This search aims to find the pressure at which La2ScInO6 (P2_1/c) attains a lattice parameter c of 5.797 Å, to within 0.005 Å, using HSE06 calculations in the unnamed plane-wave code. Only the settings 0, 3, 6 and 9 GPa were available for the calculations, and any answer must be drawn from them.

We begin at 0 GPa, which yields 5.863 Å. The value so far was too high. Because pressure usually shortens the lattice parameters, the next run used 6 GPa, which gave 5.797 Å. The result falls within the tolerance, which ends the search after two runs.